I looked for the biaxial strain in the (001) plane at which the mean nearest-neighbour distance of AlNiPtAs (Pmn2_1) comes to 2.397 Å, within 0.001 Å, using PET-MAD-S 1.6 in UPET. The setup allows runs at -0.75, 0, +0.75 and +1.5 % and at no other settings.

The first run, at 0 %, gives 2.400 Å.

That is too high, and one run does not show which way to go, so the second run is at −0.75 %. It gives 2.407 Å.

The last step increased the distance to the target. At +0.75 %, on the other side, the result is 2.395 Å.

No setting reaches the target of 2.397 Å within the tolerance. The target lies between the results for 0 % and +0.75 %, which are neighbouring settings, but neither result is close enough. The closest is +0.75 %, at 2.395 Å. A straight line between the two results reaches 2.397 Å at about +0.45 %.